The goal was to find, among 10 crystals of space group I-4m2, a crystal with a band gap of 2.1 eV, give or take 0.1 eV. Candidates were calculated one by one with revPBE in GPAW. The structures used here had first been relaxed with PBEsol. Before the search, the mean atomic mass was on hand for all candidates:

```
candidate    mean atomic mass (u)
ZrHfSiGeO8                     42
Cd2HgTe3                      135
TiNbCN                         42
HfTiO4                         48
TiSiSn2O8                      37
Zn2HgS3                        71
BaCu4PbO4                      66
Zr2TiSiO8                      32
BaCaCu4O4                      50
Sc2Al4GaBN8                    24
```

This rule held for crystals of space group I-4m2 in earlier results: those with a higher mean atomic mass mostly had a smaller band gap. It shaped the order of the search. BaCaCu4O4 was calculated first. Its band gap came to 1.6 eV. Too low, and the search moved to a lower mean atomic mass, choosing TiSiSn2O8 (37 u), which gave 2.1 eV. This crystal met the target, and the search ended there.